## Carbon interstitials: identification of a crystal with a specified defect formation energy

One candidate at a time, PET-OMAD-S calculations in UPET are used to find which of 9 carbon interstitials reaches a defect formation energy of 4.8 eV, to within 0.1 eV.

The maximum shift of a host atom of each candidate, taken from earlier calculations, is listed below.

```
candidate   crystal structure                                                                      defect  max. shift of a host atom (Å)
ZrNbN2                   Pmma                                            C interstitial, cell of 33 atoms                           0.66
Cu                        fcc                                            C interstitial, cell of 28 atoms                           0.10
NbMo2CN2                P-6m2                                            C interstitial, cell of 25 atoms                           0.72
Ti2SnC               P6_3/mmc  C interstitial, +1.6% biaxial strain in the (0001) plane, cell of 33 atoms                           0.65
Nb2CN                    Pmmn                                            C interstitial, cell of 33 atoms                           0.44
MoSiGe                   I4mm                                            C interstitial, cell of 28 atoms                           0.20
InN                 rock salt                                            C interstitial, cell of 33 atoms                           0.64
Si4GeSn2C5                 Cm                                            C interstitial, cell of 37 atoms                           0.56
ZrHfN2                   R-3m                                            C interstitial, cell of 29 atoms                           1.43
```

Earlier results for carbon interstitials show that those with a larger maximum shift of a host atom mostly have a higher defect formation energy. This trend, which holds for carbon interstitials, was used to guide the choice.

The search begins with the C interstitial in Nb2CN, which gives 4.3 eV. To raise the value, the C interstitial in InN is calculated (maximum shift of a host atom 0.64 Å, larger): 3.7 eV. Contrary to expectation, the C interstitial in InN lies further from the target. So the maximum shift of a host atom alone does not decide the outcome, and the search goes on. Since the result is too low, the C interstitial in NbMo2CN2 follows, its maximum shift of a host atom being larger at 0.72 Å. It gives 5.2 eV. A straight line through the last two results puts the target at a maximum shift of a host atom of about 0.70 Å. Of those left, the C interstitial in ZrNbN2 comes nearest (0.66 Å) and gives 4.8 eV. This result meets the target of 4.8 eV, so the crystal sought has been found, after four runs.